Search over strain along [100] under uniaxial stress for a prescribed mean nearest-neighbour distance of WMo3 (P2/m)

We sought the strain along [100] under uniaxial stress at which the mean nearest-neighbour distance of WMo3 (P2/m) reaches 2.720 Å, within 0.001 Å, using PET-OMat-S calculations in UPET 0.3.1. Runs are available at 0, +1.5, +3 and +4.5 % and at no other settings.

We began at 0 %, which yields 2.740 Å. Since the first run was made at an extreme setting and the value obtained was too high, the remaining settings all lie on one side. Of these, +3 % is the next, and it gives 2.726 Å. A linear estimate based on the last two points places the target near +4.3 %. We therefore ran at +4.5 %, the closest setting available, and obtained 2.720 Å. This lies within the tolerance, and the search ends here.